For 10 crystals that contain selenium, the aim is to find one with a band gap of 1.75 eV (tolerance 0.06 eV). The band gap was obtained one candidate at a time, using PBEsol in the unnamed plane-wave code. For each candidate, formation energy is already known from earlier calculations and is listed here:

```
candidate      structure  formation energy (eV/atom)
Pb6SeS5            P-6m2                      -0.456
Mg2ZnCdSe4         I-42m                      -0.909
Zn4CdTe4Se          Imm2                      -0.439
Th2SeN2           I4/mmm                      -1.953
GaPSe2S2              C2                      -0.350
BaSe3               C2/m                      -1.032
Ge3SnSe4           Pm-3m                      -0.258
PdPt3Te2Se2S4         P1                      -0.295
AgAuSe          P6_3/mmc                       0.152
Ge3TeSeS            P3m1                      -0.192
```

Since earlier results for crystals that contain selenium show that a smaller band gap is mostly found together with a higher formation energy, the candidates were chosen accordingly. Starting with Mg2ZnCdSe4, a value of 1.59 eV is found. Too low a value is obtained, so the search moves to a lower formation energy. BaSe3, at -1.032 eV/atom, gives 0.00 eV. The rule of thumb fails for BaSe3, whose result is further from the target. This shows that formation energy is not the whole story, and the search continues. As the result is below the target, Th2SeN2 was chosen next for its lower formation energy (-1.953 eV/atom). This gives 1.74 eV. This crystal meets the tolerance and is the one that was looked for.